For MgAuSb (half-Heusler), the question is which biaxial strain in the (001) plane yields a density of 8.589 g/cm³, within 0.010 g/cm³. The answer is sought through PET-OMAD-S calculations performed with UPET. Calculations are available only at the following settings: -2, -1, 0, +1 and +2 %.

The first run, at +1 %, gives 8.424 g/cm³. At this stage the result is too low. It is known that stretching a crystal usually lowers its density. The search therefore moves to -1 %, where the value is 8.534 g/cm³.

The straight line through the previous two results meets the target at about -2.0 %. Taking the nearest available setting, -2 %, the value obtained is 8.583 g/cm³. The target of 8.589 g/cm³ is met at -2 %, with 8.583 g/cm³. The search took three runs.